The question: which of 9 crystals of four elements has a formation energy of −2.5982 eV/atom, within 0.1000 eV/atom? The formation energy is calculated with PBEsol in VASP, one candidate at a time. For each candidate, the mean atomic mass is already known:

| candidate | mean atomic mass (u) |
|---|---|
| ZrHfSn2O8 (P-4m2) | 52.9 |
| Ba3CaTa2O9 (P-3m1) | 63.9 |
| TaVCdO6 (Cm) | 48.9 |
| Ca2ScTaO6 (Pmm2) | 40.2 |
| ZrSi2GeO8 (P-1) | 29.0 |
| HfTiCrN3 (P3m1) | 53.4 |
| Zn2AuPtGe2 (R3m) | 111.3 |
| HfTi2Nb2N5 (R-3m) | 53.0 |
| MgZnSn2Se4 (Pm) | 80.4 |

Earlier results for crystals of four elements show a trend. Those with a higher mean atomic mass mostly have a higher formation energy. We use this to guide the choice. The search begins with HfTiCrN3, which gives −1.4757 eV/atom. The last result is too high. So the next candidate has a lower mean atomic mass: ZrSi2GeO8, at 29.0 u. It gives −2.6219 eV/atom. The target was −2.5982 eV/atom. This crystal meets it, so the search stops here.